Finding the biaxial strain in the (001) plane that gives TaSbO5 (P2/m) its target volume per atom

We want the biaxial strain in the (001) plane at which the volume per atom of TaSbO5 (P2/m) comes to 14.417 Å³, give or take 0.030 Å³. Calculations with PBE in Quantum ESPRESSO 7.5 should tell us. The settings available for runs are 0, +0.8, +1.6 and +2.4 %, and only those.

Our first run is at +0.8 %. It comes out at 14.209 Å³. So far the result is too low. We know that stretching a crystal usually gives it more volume, so that points to +1.6 % as the next setting. It gives 14.339 Å³. A straight line through the last two runs reaches the target at about +2.08 %. The nearest available setting is +2.4 %, which gives 14.471 Å³. Neither +1.6 % nor +2.4 % gets within the tolerance, although the target of 14.417 Å³ lies between their results. The closer of the two is +2.4 % (14.471 Å³). Drawing a straight line between them, the target would be reached at roughly +2.07 %.

The runs described above are gathered in the following table, listed in the order they were run.

```
strain (%)	volume per atom (Å³)
0.8	14.209
1.6	14.339
2.4	14.471
```